### The mean nearest-neighbour distance of MnFePt2 (I-4m2) as a function of strain along [001] under uniaxial stress

The question here: at what strain along [001] under uniaxial stress does the mean nearest-neighbour distance of MnFePt2 (I-4m2) reach 2.679 Å, within 0.001 Å? We answer it with PBE calculations in VASP 6.6.1. Only the settings -1.5, -1, -0.5 and 0 % can actually be computed here.

Our first calculation is at 0 %, and it gives 2.670 Å. We started at the edge of the range and landed too low. From here the search can only go one way, so we try −1 %. This gives 2.679 Å. That meets the target, so we stop after two runs.